Target: a band gap of 2.15 eV, within 0.20 eV, among 11 crystals of space group Cmmm that contain fluorine. Each candidate is calculated in turn with PBE in VASP.

Known mean nearest-neighbour distance of the candidates, from previous calculations:

| candidate | mean nearest-neighbour distance (Å) |
|---|---|
| CsPbCl2F | 2.873 |
| CoNiF4 | 2.025 |
| MgCdF4 | 2.061 |
| Ta3O7F | 1.984 |
| FeCoF4 | 2.020 |
| MgHgF4 | 2.074 |
| MgNiF4 | 2.017 |
| CrCoF4 | 2.015 |
| MgZnF4 | 2.025 |
| MgFeF4 | 2.022 |
| MgCuF4 | 2.008 |

The choice was guided by earlier results for crystals of space group Cmmm that contain fluorine: where the mean nearest-neighbour distance is larger, the band gap is mostly larger as well. First candidate: MgCuF4. Result: 0.00 eV. Below target, so the next candidate has a larger mean nearest-neighbour distance: MgHgF4 at 2.074 Å, giving 2.09 eV. The target of 2.15 eV is met by this crystal. The search is complete after two runs.